**Search over biaxial strain in the (0001) plane for a target volume per atom of Cd5HgSe4S2 (P3m1)**

At which biaxial strain in the (0001) plane does Cd5HgSe4S2 (P3m1) reach a volume per atom of 28.752 Å³, within 0.040 Å³? This is determined by calculations with PBE in VASP 6.6.1. Runs exist for 0, +0.8, +1.6 and +2.4 % only. Other settings are not covered.

At +2.4 %, the first calculation yields 29.523 Å³.

The current value is too high. Since stretching a crystal usually gives it more volume, the next setting is +0.8 %, which gives 28.994 Å³.

Fitting a straight line to the last two results puts the target near +0.07 %. The run at 0 %, the closest available setting, gives 28.727 Å³.

This value meets the target within the tolerance, and the search is finished after three runs.